At which pressure does the change in volume per atom of Ti2SnPbO6 (P4/mmm) reach −1.5 %, within 0.1 %? We answer this with calculations using r2SCAN in VASP 6.6.1. Runs are available at 1.5, 3, 4.5 and 6 GPa and at no other settings.

A first calculation at 4.5 GPa yields −2.2 %.

The value is below the target, but a single run does not show the direction. A second run at 1.5 GPa gives −0.8 %.

A straight line through the last two runs reaches the target at about 3.0 GPa. The nearest available setting is 3 GPa, which gives −1.5 %.

This result is close enough to the target, so the search stops after three runs.